The question is at which strain along [0001] under uniaxial stress the volume per atom of ZnS (wurtzite) equals 19.25 Å³, to within 0.01 Å³. It is answered by PBEsol calculations carried out in Quantum ESPRESSO 7.5. Runs are available only at the following settings: 0, +0.75, +1.5 and +2.25 %.

At 0 %, the calculated value is 19.17 Å³. As stretching a crystal usually gives it more volume, a value that is too low indicates on which side to continue. The next run uses +0.75 % and yields 19.25 Å³. This meets the target: at +0.75 % the value is 19.25 Å³. The search used two runs.